The aim is to identify, among 13 crystals of space group R3m, a crystal with a minimum optical phonon frequency of 42.50 cm⁻¹ within 2.00 cm⁻¹, calculating the minimum optical phonon frequency of one candidate after another with PET-OMat-S in UPET 0.3.1.

Values of the bulk modulus from earlier calculations are available for all candidates and are shown below.

```
candidate    bulk modulus (GPa)
TiAl3Ni3Mo                151.1
InB4PN4                   205.0
PdSnSb2                    50.0
CdSiAs2                    50.5
NiAgAsBr                   55.5
MgZn3CdTe5                 38.7
MnCrCd2Pt2                110.2
BaZrPI                     41.1
Cd2TeSe                    39.3
GaAuTe2                    41.5
Co3NiRu                   198.0
Co2PtRuSi8                150.1
Al2Ga3Sb2P3                59.5
```

For crystals of space group R3m, earlier calculations indicate that where the bulk modulus is higher, the minimum optical phonon frequency is mostly higher as well. This trend steers the search.

First to be calculated is Co2PtRuSi8, which comes out at 54.43 cm⁻¹. To bring the result down, a crystal with a lower bulk modulus is needed, and MnCrCd2Pt2, with a bulk modulus of 110.2 GPa, gives 41.51 cm⁻¹. This result lies within the tolerance, and the crystal is the one sought.